Target: a band gap of 0.845 eV ± 0.005 eV for Zn2TeS (P-4m2). Parameter varied: biaxial strain in the (001) plane. Method: PBEsol, FLEUR. No setting other than -1.5, 0, +1.5 and +3 % can be used in the runs.

Starting at 0 %, the calculation yields 0.883 eV. Above target, direction unknown. Second run at +3 %: 0.943 eV.

A straight line through the last two runs reaches the target at about -1.9 %. The nearest available setting is -1.5 %, which gives 0.848 eV. At -1.5 %, with 0.848 eV, the target is met. The search took three runs.